Which of 11 crystals that contain selenium has a formation energy of -0.463 eV/atom, within 0.020 eV/atom? I calculate the formation energy with PET-OMat-S in UPET, one candidate at a time. The mean atomic mass of all candidates is known beforehand. It is given in the following table.

```
candidate      structure  mean atomic mass (u)
ZnCd5Se3S3          P3m1                 80.04
Cd3Te2Se           P-6m2                111.90
CdAg2SnTe2Se2       Aem2                107.50
VCu3Se2S2           Cmm2                 57.96
Mg5SeS4              R3m                 32.87
Ge6Te5Se              Cm                 96.06
HgPb2Se3            Immm                141.98
MgHg3SeS3            R3m                100.15
Sn4Se3S5              Cm                 72.67
AlCdSbSe             R3m                 85.03
Ga2FeSe4           P-42m                 73.03
```

Earlier results for crystals that contain selenium show that those with a higher mean atomic mass mostly have a higher formation energy. I use this to choose the next candidate.

1. For Mg5SeS4, the first candidate, the formation energy comes out as -1.384 eV/atom.
2. The result is below the target. Next is Cd3Te2Se, with a higher mean atomic mass of 111.90 u, which gives -0.290 eV/atom.
3. From the last two results, a linear estimate puts the target at a mean atomic mass of about 99.40 u. Among the remaining crystals, MgHg3SeS3 is closest with 100.15 u. It gives -0.451 eV/atom.

With this crystal the search is complete after three runs.